# Screening crystals with the zinc-blende structure for a target maximum zone-centre phonon frequency without LO shift

Here the question is which of 11 crystals with the zinc-blende structure reaches a maximum zone-centre phonon frequency without LO shift of 599.78 cm⁻¹, give or take 10.00 cm⁻¹. The maximum zone-centre phonon frequency without LO shift is computed for one candidate at a time, with PET-MAD-S 1.6 in UPET. Earlier calculations provide the bulk modulus of all candidates, listed here.

```
candidate  bulk modulus (GPa)
CuS                     93.65
SnC                    133.93
InP                     64.46
GaN                    189.37
NbC                    201.58
MgO                    122.44
CuSe                    80.99
BeS                     95.36
SiGe                    77.97
HgTe                    37.48
ZnO                    147.35
```

For crystals with the zinc-blende structure, earlier results suggest that the maximum zone-centre phonon frequency without LO shift is mostly higher where the bulk modulus is higher. We use this as a guide. First, HgTe is calculated, with a result of 97.46 cm⁻¹. Since the result is below the target, the next candidate should have a higher bulk modulus. We choose GaN (189.37 GPa), which gives 549.89 cm⁻¹. This is too low, so we move to a crystal with a higher bulk modulus: NbC, with 201.58 GPa. It gives 597.34 cm⁻¹. This crystal meets the target within the tolerance, and no further candidates need to be checked.